At what strain along [0001] under uniaxial stress does the minimum direct gap of KNbS3 (R3m) reach 1.367 eV, to within 0.005 eV? We answer this with calculations using PBE in SIESTA 5.4.2. The calculations can be carried out only at the following settings: -1.5, -0.75, 0, +0.75 and +1.5 %.

The opening run is made at 0 %, and it returns 1.331 eV. Too low so far. To learn which way the value moves, we add a run at -1.5 %, which yields 1.376 eV. With the target bracketed by -1.5 % and 0 %, the next trial is at -0.75 %, which returns 1.353 eV. The target of 1.367 eV lies between the results for -1.5 % and -0.75 %, which are neighbouring settings, but neither result is within the tolerance. The closer of the two is -1.5 %, with 1.376 eV. A straight line between the two results reaches the target at about -1.21 %.